Among 9 crystals that contain germanium, a crystal is sought whose volume per atom is 19.41 Å³, within 0.70 Å³. Each candidate is calculated in turn with PET-MAD-S 1.6, using UPET 0.3.1. Known values of the mean atomic mass for the candidates are as follows.

```
candidate,structure,mean atomic mass (u)
VRuGe,P-6m2,75
Pt8Si7Ge,Pm,114
ZnCu2GeS4,P1,49
ZrSi2Ge3N8,C2,34
GeSn5Pb4,Imm2,149
Cu2HgGeS4,I-42m,66
Ge2TeSe,P4/mmm,88
Si10Ge5Sn,P1,48
Ge2Sn3,R-3m,100
```

Previous calculations on crystals that contain germanium show a tendency for the volume per atom to be larger when the mean atomic mass is higher, and this informs the selection.

1. For the first candidate, Ge2TeSe, the volume per atom is found to be 24.63 Å³.
2. The result exceeds the target, so the search turns to a lower mean atomic mass. With Cu2HgGeS4, whose mean atomic mass is 66 u, the value is 19.90 Å³.

With the target at 19.41 Å³, this result is close enough, and the search concludes with this crystal.